For NaF (rock salt), the question is which pressure brings the lattice parameter a to 4.599 Å, within 0.006 Å. Runs with PBEsol in SIESTA settle it. Calculations are available only at the following settings: 0, 1.5, 3 and 4.5 GPa.

We begin at 0 GPa and obtain 4.643 Å.
The value so far is too high. Since pressure usually shortens the lattice parameters, the next setting lies on the side that corrects this, and it is 3 GPa. It gives 4.560 Å.
A linear estimate from the last two runs places the target near 1.6 GPa. We take the nearest available setting, 1.5 GPa, and obtain 4.597 Å.
This is close enough to the target, and no further run is needed.